Calculations with r2SCAN+D4 in VASP are run on one candidate at a time to find which of 10 crystals that contain mercury has a mean nearest-neighbour distance of 2.7688 Å, within 0.0200 Å.

Each candidate's mean atomic mass is known in advance:

| candidate | mean atomic mass (u) |
|---|---|
| HgF (I4/mmm) | 109.8 |
| HgCl (I4/mmm) | 118.0 |
| Hg4Se3S (P-43m) | 133.9 |
| ZnHgS2 (P-4m2) | 82.5 |
| Hg4Te3Se (R3m) | 158.0 |
| CdHg3Te3S (Pmm2) | 141.1 |
| HgSe (P3_121) | 139.8 |
| Hg2SeS (P3m1) | 128.1 |
| MgHgCl4 (P-4m2) | 61.1 |
| Mg3HgTe4 (P-43m) | 98.0 |

Among crystals that contain mercury, a higher mean atomic mass has mostly gone with a larger mean nearest-neighbour distance in earlier results. The choice follows this.

The first candidate is HgF, with a mean nearest-neighbour distance of 2.1757 Å. Below target. Next is Hg4Te3Se, whose mean atomic mass is higher, at 158.0 u. It returns 2.7723 Å. The search ends with this crystal, which meets the target after two runs.